We look for the isotropic strain at which Ag (fcc) has a volume per atom of 18.55 Å³, within 0.03 Å³, and run PBE calculations in the unnamed plane-wave code to find it. A run is possible at -2.46, 0, +1.31 and +1.46 %, and at no setting in between or beyond.

We start at -2.46 % and obtain 16.56 Å³.

So far the result is too low. Because a stretched lattice has more volume per atom, the next run uses +1.31 % and obtains 18.56 Å³. This value falls within the tolerance of the target, so the search ends here after two runs.